In this example, runs with GLLB-SC in GPAW 26.7.0 are made at different settings of pressure until the minimum direct gap of MgF2 (rutile) lies within 0.02 eV of 12.79 eV. Structural relaxation preceded the calculations and was done with r2SCAN. The admissible settings are 0, 2.5, 5 and 10 GPa, and no values between them are computed.

At 5 GPa, the starting point, the result is 13.06 eV. This is too high. One run does not show which direction to take, so a second run is made at 0 GPa, giving 12.80 eV. Since this value is within the tolerance, no further run is needed. In total, the search took two runs.